**Matching a required minimum direct gap within crystals of space group P31m**

Among 12 crystals of space group P31m, the aim is to find one whose minimum direct gap equals 2.709 eV to within 0.090 eV. Candidates are calculated one after another with PBEsol in the unnamed plane-wave code. The table below lists the formation energy of every candidate, taken from earlier calculations.

\begin{tabular}{lr}
\hline
candidate & formation energy (eV/atom) \\
\hline
Si2GeSn & 0.0843 \\
Ga6AsN5 & -0.3993 \\
Al5InAs6 & -0.3914 \\
AlGa2In3N6 & -0.3522 \\
B6Sb5P & 0.2591 \\
Al3In3SbAs3P2 & -0.2723 \\
GaIn5P6 & -0.2314 \\
Mg3Zn2CdO6 & -1.9850 \\
Al6AsN5 & -1.1467 \\
Cs3As5O9 & -1.4698 \\
Ga6PN5 & -0.4531 \\
Mg3Zn2CdSe3S3 & -1.0171 \\
\hline
\end{tabular}

Within crystals of space group P31m, earlier results link a higher formation energy to a smaller value of minimum direct gap in most cases. The candidates are chosen accordingly. The first candidate is Al5InAs6, with a minimum direct gap of 1.467 eV. Too low a value calls for a lower formation energy, so Al6AsN5 (−1.1467 eV/atom) follows. It gives 2.768 eV. The crystal therefore meets the requirement, and no further candidate is examined.